Which of 13 single layers has a band gap of 4.395 eV within 0.100 eV? To answer this, candidates were calculated one after another using r2SCAN+D3(BJ) as implemented in the unnamed plane-wave code. Earlier calculations provide the mean nearest-neighbour distance for every candidate. These values are collected in the following table.

\begin{tabular}{lr}
\hline
candidate & mean nearest-neighbour distance (Å) \\
\hline
TiSe2 & 2.549 \\
Ga2TeSe & 2.497 \\
Sn4Se7S & 2.674 \\
MgPSe3 & 2.302 \\
IrBr3 & 2.494 \\
Ga3In3Te4Se2 & 2.611 \\
CaCl2O4 & 1.697 \\
HfW2O8 & 1.789 \\
HfSn3S8 & 2.565 \\
Mo5Te2Se8 & 2.548 \\
Hf3SeS5 & 2.551 \\
Cu2WP2Cl2 & 2.266 \\
Sb6Te4Se4S & 2.891 \\
\hline
\end{tabular}

The choice of the next candidate draws on earlier results for single layers, in which a larger mean nearest-neighbour distance was mostly accompanied by a smaller band gap.

1. The calculation for Sn4Se7S, the first candidate, gives 1.119 eV.
2. This is too low, so a crystal with a smaller mean nearest-neighbour distance was chosen next: HfW2O8, with a mean nearest-neighbour distance of 1.789 Å. It gives 4.370 eV.

This is the crystal sought, identified after two runs.